Using vdW-DF in SIESTA 5.4.2, we calculate the minimum direct gap of ScInN2 (Pna2_1) at several settings of the strain along [100] under uniaxial stress, looking for the one that gives 2.549 eV within 0.008 eV. The geometry of each crystal comes from an earlier relaxation with PBEsol, a separate method. Runs are available at -2.4, -1.2, 0, +1.2 and +2.4 % and at no other settings.

To begin, we try 0 %. The result is 2.483 eV. That is too low. With one run we cannot yet tell which way to go, so we try +2.4 % next and get 2.392 eV. The straight line through our last two points crosses the target near -1.7 %. Running at -1.2 %, the closest setting, gives 2.520 eV. From a linear estimate through the last two runs we get about -2.0 %, so we run at the nearest available setting, -2.4 %. It gives 2.552 eV. This result is close enough to the target, so the search stops after four runs.

It helps to collect all the runs in one place, so the table below gives them in the order they were made.

| strain (%) | minimum direct gap (eV) |
|---|---|
| 0 | 2.483 |
| 2.4 | 2.392 |
| -1.2 | 2.520 |
| -2.4 | 2.552 |